# Search among crystals of space group P3m1 for a wanted density

The question was which of 10 crystals of space group P3m1 would give a density of 9.781 g/cm³, with a tolerance of 0.300 g/cm³. Candidates were calculated one after the other with PBEsol in GPAW 26.7.0.

The following table lists the mean atomic mass, already known for each candidate.

```
candidate  mean atomic mass (u)
MgZn2CuO4                  35.3
Co5CuAg2                   71.7
MgZnCd2S4                  55.3
CoCuRhIr                  104.4
Cd4TeSe2S                  95.9
Cu5AuI6                   106.3
CdSnP2                     73.3
AlCuIr                     94.2
TaMoCN                     75.7
LiAlTe2                    72.3
```

Among crystals of space group P3m1, earlier results indicated that the density was mostly higher where the mean atomic mass was higher. The search was guided by this.

First, MgZn2CuO4 was calculated, giving a density of 5.012 g/cm³. With the result too low, we chose Co5CuAg2, whose mean atomic mass of 71.7 u was higher. Its calculation gave 9.710 g/cm³. This crystal met the requirement, and no further candidates were checked.